Which of 14 crystals that contain magnesium has a band gap of 3.532 eV, within 0.200 eV? To answer this, we calculate the band gap with PBEsol in CP2K 2026.2, one candidate at a time. These calculations start from structures that had been relaxed with r2SCAN, not with the method used for the values themselves.

The table below gives the known mean atomic mass of each candidate.

```
candidate	mean atomic mass (u)
SrMgO2 (Cmcm)	35.98
MgPb2TeO6 (Fm-3m)	66.23
BaMg2 (P6_3/mmc)	61.98
LaLuMgO4 (I4mm)	57.45
MgScGe (P6_3/mmc)	47.30
LaMgAlO4 (Aem2)	36.31
CaMgHN (Imma)	19.85
LaMgScO4 (P4/nmm)	38.88
K2BaMgP2O8 (P-3m1)	30.70
Mg2ScTaO6 (P4/mmm)	37.05
CaMgC2O6 (R-3)	18.44
MgPd2Pt5 (I4/mmm)	151.57
Mg2Si2GeO8 (C2/m)	23.49
LaLuMgO4 (Aem2)	57.45
```

Among crystals that contain magnesium, earlier results show a general pattern: where the mean atomic mass is higher, the band gap is mostly smaller. This helps guide the search.

1. First we calculate BaMg2 and obtain 0.000 eV.
2. Below the target: a lower mean atomic mass is needed, and CaMgC2O6, at 18.44 u, gives 5.080 eV.
3. A linear estimate from the two most recent results suggests a mean atomic mass of roughly 31.71 u. The closest candidate left is K2BaMgP2O8, at 30.70 u, which yields 5.358 eV.
4. K2BaMgP2O8 does not behave as the rule of thumb predicts, since its result moved away from the target. So other factors besides the mean atomic mass play a part, and the search continues. Because the value is too high, the search turns to LaLuMgO4 (I4mm), which has a higher mean atomic mass (57.45 u). The calculation gives 2.761 eV.
5. Joining the last two results with a straight line points to a mean atomic mass near 49.51 u. The closest remaining candidate is MgScGe, at 47.30 u, which yields 0.000 eV.
6. The rule of thumb does not hold for MgScGe, whose result lies further from the target. Clearly more than the mean atomic mass counts here, and we continue. As the value falls short of the target, a crystal with a lower mean atomic mass is chosen next. This is SrMgO2, at 35.98 u, and the result is 3.459 eV.

With this result the search ends: this crystal is the one that was looked for.